The question is at which pressure the mean nearest-neighbour distance of CoSi (P2_13) equals 2.2789 Å, to within 0.0010 Å. It is answered by PET-MAD-S 1.6 calculations carried out in UPET. Runs are available only at the following settings: 0, 4, 8 and 12 GPa.

At 4 GPa, the calculated value is 2.2692 Å.

As pressure usually brings the atoms closer together, a value that is too low indicates on which side to continue. The next run uses 0 GPa and yields 2.2788 Å.

This meets the target within the tolerance, which concludes the search.